# Screening crystals of space group R-3 that contain oxygen for a target Debye temperature

This search covers 13 crystals of space group R-3 that contain oxygen, and the aim is a Debye temperature of 420 K within 10 K. Candidates are calculated one by one with MACE-MPA-0 in MACE. Known in advance, the mean atomic mass of the candidates is shown below.

| candidate | mean atomic mass (u) |
|---|---|
| LaIrPb2O6 | 84 |
| La2TiPbO6 | 63 |
| La4AlGa3O12 | 49 |
| Sr2LaIrO6 | 60 |
| SiPbB2O6 | 35 |
| YScO3 | 36 |
| Cd4SiGeSn2O12 | 49 |
| VPbB2O6 | 38 |
| ZrHgB2O6 | 41 |
| ScIn3O6 | 49 |
| RbSn2As3O12 | 41 |
| Sc2AlRuO6 | 31 |
| MgHfO3 | 50 |

Earlier results for crystals of space group R-3 that contain oxygen show that those with a higher mean atomic mass mostly have a lower Debye temperature, and this guides the choice. For Cd4SiGeSn2O12, the first candidate, the Debye temperature comes out as 492 K. With the result too high, Sr2LaIrO6 is chosen for its higher mean atomic mass of 60 u. It yields 301 K. A straight line through the last two results puts the target at a mean atomic mass of about 53 u. Of those left, MgHfO3 comes nearest (50 u), and it gives 471 K. After three runs, the screen ends without a match. Going by the results so far and the rule that guided the search, the wanted crystal should have a mean atomic mass between 50 u and 60 u, yet none of the untried candidates falls in that range. The closest result was that of MgHfO3, with 471 K.